The task is to pick, from 13 crystals of space group Fmmm that contain molybdenum, one with a density of 15.6 g/cm³, allowing 0.4 g/cm³ either way. The density of each candidate is calculated with PBEsol in VASP 6.6.1, one at a time. Here are the candidates with their mean atomic mass, which is known in advance.

| candidate | mean atomic mass (u) |
|---|---|
| NbMo2 | 95 |
| Al2Mo | 50 |
| W3Mo2 | 149 |
| W3Mo2Si10 | 68 |
| Ta2Mo | 153 |
| HfMoSi | 101 |
| W2MoSi6 | 70 |
| WMo2 | 125 |
| Al3Mo2 | 55 |
| W2Mo3 | 131 |
| W4Mo3 | 146 |
| Cr2Mo5 | 83 |
| ReMo2 | 126 |

To choose among the candidates, we relied on a trend seen in earlier results for crystals of space group Fmmm that contain molybdenum: a higher mean atomic mass mostly goes with a higher density.

1. The calculation for W3Mo2Si10, the first candidate, gives 8.5 g/cm³.
2. The result is below the target. Following the rule of thumb, we turn to a higher mean atomic mass and try W4Mo3 (146 u), which gives 15.6 g/cm³.

This crystal fulfils the target of 15.6 g/cm³. It is the one we were looking for, found after two runs.